Which of 15 crystals of space group R3m has a density of 3.7 g/cm³, within 0.1 g/cm³? To find out, the density is calculated with PET-MAD-S 1.6+D3(BJ) in UPET 0.3.1 for one candidate at a time.

The table below lists the mean atomic mass of each candidate, which is already known.

| candidate | mean atomic mass (u) |
|---|---|
| SnPbP2 | 97 |
| MgHgTeSe | 108 |
| Zn5Se2S3 | 58 |
| AlGa3In3P7 | 57 |
| GaAgTeS | 84 |
| Al2O3 | 20 |
| Zn5Se4S | 67 |
| Ga8As5P3 | 64 |
| Mg4Te3Se | 70 |
| ZnHgTeSe | 118 |
| GaInTeSe | 98 |
| ZnInAsSe | 84 |
| Zn2CdHgSe4 | 95 |
| GaInSb2 | 107 |
| Ga2AsP | 61 |

Earlier results for crystals of space group R3m show that those with a higher mean atomic mass mostly have a higher density. This trend guides the choice of candidates.

Calculated first, SnPbP2 has a density of 5.2 g/cm³.

Being too high, the value points to a lower mean atomic mass. Accordingly, AlGa3In3P7 (57 u) is calculated next, giving 4.2 g/cm³.

With the last value too high, Al2O3 is taken next, as its mean atomic mass (20 u) is lower. The calculation yields 3.8 g/cm³.

This crystal is the one sought, and the search ends after three runs.